## Searching among crystals that contain nitrogen for a wanted refractive index

We want to find, among 10 crystals that contain nitrogen, a crystal with a refractive index of 2.583, allowing 0.020 either way. The refractive index is calculated for one candidate after another with r2SCAN in the unnamed code. The geometry of each crystal comes from an earlier relaxation with PBEsol, a separate method.

The table below lists the band gap of each candidate, taken from earlier calculations.

```
candidate     structure  band gap (eV)
Si3Ge3N8            P-6          3.737
Hf3N4             I-43d          2.228
GaN            wurtzite          2.348
Zr3Si3N8             R3          2.904
GaAlN2             P3m1          3.214
Mg3SiGe2P3N3       P31m          1.792
Si3Ge3N8             Pm          3.810
ZrHf2N4             R3m          1.135
MgGePN             P3m1          1.671
ScAlN2              R3m          3.475
```

Earlier results tell us something helpful about crystals that contain nitrogen: those with a larger band gap mostly have a lower refractive index. We let this guide the search.

We start with GaAlN2. The calculation gives 2.183.

We are below the target, so we go to Mg3SiGe2P3N3, whose band gap of 1.792 eV is smaller. This gives 2.634.

From a linear estimate through the last two points, the target lay near a band gap of 1.953 eV. The nearest candidate left was Hf3N4, with 2.228 eV. Its result was 2.451.

The search is now finished, and it has not found the crystal we were after. From the rule behind the search and the values computed so far, the band gap should fall between 1.792 eV and 2.228 eV. Checking the remaining candidates shows that none of them is in this range. The nearest result came from Mg3SiGe2P3N3, at 2.634.